### Finding a crystal with a target minimum direct gap among crystals of space group R3m

Among 8 crystals of space group R3m, I looked for one with a minimum direct gap of 2.213 eV (within 0.100 eV), calculating candidates one by one with LDA in CP2K.

For guidance, the table gives the known mean atomic mass of every candidate.

| candidate | mean atomic mass (u) |
|---|---|
| AsPTe2Se | 88.0 |
| MgAlGa3CdO8 | 35.8 |
| Al2O3 | 20.4 |
| ZrSnPb2O6 | 72.0 |
| SnPb4Te4Se | 153.7 |
| YSc3Ga3N7 | 37.9 |
| SnPbTeS | 121.4 |
| InSe | 96.9 |

Earlier results for crystals of space group R3m show that those with a higher mean atomic mass mostly have a smaller minimum direct gap, and this is used to guide the choice of candidates.

Starting with InSe, the result is 0.199 eV. Since the result is below the target, I chose a crystal with a lower mean atomic mass, namely YSc3Ga3N7 (37.9 u), which gave 1.174 eV. Too low, so Al2O3 was next, as its mean atomic mass of 20.4 u is lower. The result was 4.401 eV. Draw a straight line through the last two points. It reaches the target at a mean atomic mass of roughly 32.3 u. MgAlGa3CdO8, at 35.8 u, is the closest match left. It gives 2.579 eV. After four runs, the search has not found a suitable crystal. The results and the guiding rule place the wanted mean atomic mass between 35.8 u and 37.9 u, yet no candidate left to try lies in that interval. The nearest value came from MgAlGa3CdO8, with 2.579 eV.